Using MACE-MPA-0 in MACE 0.3.16, we looked for the biaxial strain in the (001) plane at which the mean nearest-neighbour distance of ZrHfGe2O8 (I-4) equals 1.8289 Å to within 0.0020 Å. The calculations can only be carried out at -4.5, -3, -1.5 and 0 %, so the answer has to come from among these settings.

A first run at 0 % comes out at 1.8557 Å. Our current value is too high. Physics points the way here: stretching a crystal usually moves its atoms apart. Following that, we moved to −3 % and obtained 1.8276 Å. This lies within the tolerance of the target, so the search ends here, after two runs.